Target: lattice parameter c of MnTe (NiAs type) equal to 6.0530 Å within 0.0100 Å, varying pressure. Method LDA, code CP2K 2026.2. Only 0, 2, 4 and 6 GPa can be run, and nothing in between.

The initial calculation at 0 GPa gives 6.2365 Å. The last value is too high, and pressure usually shortens the lattice parameters. The next setting is therefore 2 GPa, with a result of 6.1460 Å. Fitting a line through the last two results puts the target near 4.1 GPa. I ran the nearest setting, 4 GPa: 6.0590 Å. The target was 6.0530 Å, and this result is within the tolerance, which ends the search.